**Matching a desired band gap within a set of crystals that contain magnesium**

The task is to find, among 9 crystals that contain magnesium, a crystal whose band gap is 1.830 eV, allowing a deviation of 0.200 eV. We calculate the candidates one after another with revPBE+D3(BJ) in Quantum ESPRESSO. The crystal structures used here had previously been relaxed with PBE.

For every candidate the mean atomic mass is already known, as listed in the following table.

| candidate | structure | mean atomic mass (u) |
|---|---|---|
| MgSiO3 | R-3 | 20.1 |
| Mg2SeS | P3m1 | 39.9 |
| MgAgSb | P4/nmm | 84.6 |
| MgSnO3 | R-3 | 38.2 |
| MgZnSe2 | Cmmm | 61.9 |
| KMgSb | P4/nmm | 61.7 |
| MgZnO2 | Cmmm | 30.4 |
| MgZnTe2 | Cmmm | 86.2 |
| Ca3MgF8 | Cmmm | 24.7 |

To choose among the candidates, we can draw on earlier results for crystals that contain magnesium. In these, crystals with a higher mean atomic mass mostly have a smaller band gap.

1. For the first run we choose MgSnO3, and obtain 2.691 eV.
2. The result exceeds the target. Following the rule of thumb, we move to a higher mean atomic mass and calculate Mg2SeS, whose mean atomic mass is 39.9 u. The result is 2.926 eV.
3. Against our expectation, Mg2SeS takes us further from the target. Evidently the mean atomic mass does not determine the result on its own. Since the value is too high, the next candidate should have a higher mean atomic mass. We take MgZnSe2 (61.9 u) and find 1.890 eV.

Its value matches the target of 1.830 eV within the tolerance, so this crystal is the one we sought.